Here we look for a crystal among 12 crystals that contain hafnium with a density of 5.9 g/cm³, within 0.3 g/cm³, calculating the density with LDA in Quantum ESPRESSO candidate by candidate.

Each candidate's mean atomic mass is already available, as listed here.

```
candidate      structure  mean atomic mass (u)
HfSiSnO6              P2                 46.81
Sr2ZrHfS6           I4/m                 63.73
ZrHf2Si2SnO12         C2                 45.28
Hf4NbN5           I4/mmm                 87.69
HfSe           NiAs type                128.73
Sr2ZrHfS2O4         I4/m                 57.31
HfInPd2          Heusler                126.54
Hf2Ru2AsP            P-6                110.84
HfNb2VN4            P2/m                 58.91
HfO2            P4_2/nmc                 70.16
Zr4HfCN4            R-3m                 61.14
HfPd2Si2          I4/mmm                 89.50
```

As a guide, earlier results show that crystals that contain hafnium with a higher mean atomic mass mostly have a higher density.

The first candidate is Zr4HfCN4, and its density comes out as 8.7 g/cm³.

That is too high, so the next candidate has a lower mean atomic mass: ZrHf2Si2SnO12, with 45.28 u. It gives 3.8 g/cm³.

Drawing a straight line through the two latest results, the target should lie near a mean atomic mass of 52.08 u. The closest remaining candidate is Sr2ZrHfS2O4 (57.31 u), which yields 5.8 g/cm³.

That matches 5.9 g/cm³ within the tolerance, so this crystal is the one sought, found after three runs.